### On the thickness of a film with (110) faces needed for a given band gap in AlAs (zinc blende)

Which thickness of a film with (110) faces gives AlAs (zinc blende) a band gap of 1.163 eV, within 0.050 eV, is determined here by calculations with PBE in VASP. Runs could be performed at 4.1, 8.1, 12.2 and 16.2 Å and at no other settings.

To begin with, a run at 4.1 Å gives 1.946 eV. With the first run placed at the extreme end of the range and its result too high, the search could only move in one direction. 12.2 Å was therefore tried next, giving 1.055 eV. The runs at 4.1 Å and 12.2 Å lie on either side of the target. At 8.1 Å, between them, the value is 1.178 eV. The result falls within the tolerance, which concluded the search.